**Finding the biaxial strain in the (110) plane that gives RuSn2 (I4/mcm) a target volume per atom**

At what biaxial strain in the (110) plane does the volume per atom of RuSn2 (I4/mcm) come to 20.827 Å³, within 0.050 Å³? To find out, we ran BEEF-vdW calculations in VASP 6.6.1 at several settings. The settings open to us are -2, -1, 0, +1 and +2 %, and no runs are possible in between.

Starting from 0 %, the result is 20.327 Å³.

Our current value is too low. Physics points the way here: stretching a crystal usually gives it more volume. Following that, we moved to +2 % and obtained 20.844 Å³.

The result is within the tolerance, which completes the search after two runs.

If we interpolate between the runs, the value would be exactly 20.827 Å³ at roughly +1.93 %.